## Search over the share of S replaced by Te for a target lattice parameter a in NbWS4 (single layer)

Objective: the share of S replaced by Te at which NbWS4 (single layer) has a lattice parameter a of 3.38 Å, to within 0.02 Å. Method: PET-OMAD-S as implemented in UPET 0.3.1. Calculations are available only at the following settings: 0, 25, 50, 75 and 100 %.

The first run, at 100 %, gives 3.56 Å. An extreme setting was tried first. Its result was too high, which leaves only the settings on one side of it. Of these, 50 % is run next and gives 3.34 Å. The target lies between the results at 50 % and 100 %. The intermediate setting 75 % gives 3.43 Å. The target of 3.38 Å falls between the results of the adjacent settings 50 % and 75 %, and neither result lies within the tolerance, so no setting qualifies. The best available is 50 %, giving 3.34 Å. Interpolating linearly gives an estimate of about 61 %.